We want the density of Li6Hf2O7 (C2/c) at 5.524 g/cm³, within 0.007 g/cm³. Calculations with SevenNet-0+D3(BJ) in SevenNet 0.13.0 tell us which strain along [100] under uniaxial stress achieves this. The answer has to come from a fixed set of settings, because runs are possible only at -2.4, -1.2, 0, +1.2 and +2.4 %.

We start with 0 % and obtain 5.561 g/cm³. The value so far is too high. Since stretching a crystal usually lowers its density, we move to +2.4 %, which gives 5.493 g/cm³. If we draw a straight line through the last two results, it hits the target near +1.3 %. At +1.2 %, the nearest setting, we obtain 5.527 g/cm³. We are now within the tolerance, so no further run is needed. The search takes three runs in total.